**Screening crystals of the WC type for a specified maximum zone-centre phonon frequency without LO shift**

Sought: one of 15 crystals of the WC type with a maximum zone-centre phonon frequency without LO shift of 213.1 cm⁻¹, within 20.0 cm⁻¹. Candidates are calculated one at a time with PBEsol in VASP. Earlier calculations provide the volume per atom listed below for each candidate.

\begin{tabular}{lr}
\hline
candidate & volume per atom (Å³) \\
\hline
LaY & 32.8 \\
AgSn & 21.4 \\
MoC & 10.2 \\
PtTe & 22.0 \\
AlNi & 12.2 \\
AgSb & 22.1 \\
AgMo & 15.9 \\
TaC & 11.3 \\
ZrSe & 19.5 \\
AlHg & 20.1 \\
LiIr & 13.1 \\
WB & 11.3 \\
MoP & 14.1 \\
CuIr & 13.0 \\
AlCu & 13.3 \\
\hline
\end{tabular}

Earlier results for crystals of the WC type show that a larger volume per atom mostly goes with a lower maximum zone-centre phonon frequency without LO shift. This guides the choice of candidates.

LaY is calculated first and gives 97.7 cm⁻¹. The result lies below the target, so AgSb is tried next, as its volume per atom is smaller (22.1 Å³). It gives 129.2 cm⁻¹. The value falls short of the target, so the next candidate has a smaller volume per atom. ZrSe, at 19.5 Å³, gives 240.4 cm⁻¹. The last two results, joined by a straight line, suggest a volume per atom of about 20.1 Å³. The nearest candidate still available is AlHg at 20.1 Å³. It gives 209.2 cm⁻¹. This is within the tolerance, and the search stops at this crystal after four runs.